For Li2NbBiO6 (R3), the strain along [0001] under uniaxial stress is varied until the volume per atom is within 0.010 Å³ of 11.347 Å³. The runs use LDA in Quantum ESPRESSO. Only the following settings can be computed: -1, 0, +1 and +2 %.

The first run, at 0 %, gives 11.262 Å³. So far the result is too low. It is known that stretching a crystal usually gives it more volume. This points to +1 % as the next setting, and it gives 11.353 Å³. This is within the tolerance, and the search ends here. Exactly 11.347 Å³ would correspond to about +0.93 %, by interpolation between runs.